For FeNi (P4/mmm), the density should come to 8.74 g/cm³, within 0.02 g/cm³, and the task is to find the biaxial strain in the (001) plane that does this. Calculations are made with PBEsol in VASP. The setup allows runs at -2, -1, 0, +1 and +2 %, with no settings in between or beyond these.

The run at 0 % comes out at 8.82 g/cm³. The value so far is too high. Since stretching a crystal usually lowers its density, the next run moves to +1 %, which gives 8.74 g/cm³. With this result inside the tolerance, the search is complete after two runs.